We seek the biaxial strain in the (0001) plane at which BaGaAg2 (R-3m) attains a density of 6.591 g/cm³ to within 0.006 g/cm³, determining it through PET-MAD-S 1.6 calculations in UPET 0.3.1. Because runs can be performed only at 0, +0.5, +1 and +1.5 %, the discussion that follows is confined to these settings.

The first run, at 0 %, gives 6.665 g/cm³.

The result so far was too high, and since stretching a crystal usually lowers its density, the next run used +1 %, which gave 6.589 g/cm³.

This lies within the tolerance, and the search ended there.

Exactly 6.591 g/cm³ would, by interpolation between the runs, be attained near +0.974 %.